Finding the share of Ga replaced by Ge that gives Ga2O3 (C2/m) a desired lattice parameter a

The question addressed here is at which share of Ga replaced by Ge the lattice parameter a of Ga2O3 (C2/m) reaches 12.656 Å, within 0.010 Å, and it is answered by PBE calculations in VASP 6.6.1. Calculations are available only at 0, 8.33, 12.5 and 25 %, so the answer can be given only in terms of these settings.

Starting at 0 %, the first run returns 12.468 Å.
The opening run used a setting at the limit of the range, and its value turned out to be too low. This left only one side of the range open, so the search moved on to 12.5 %, where the value was 12.651 Å.
With this value inside the tolerance, the search is complete, having taken two runs in total.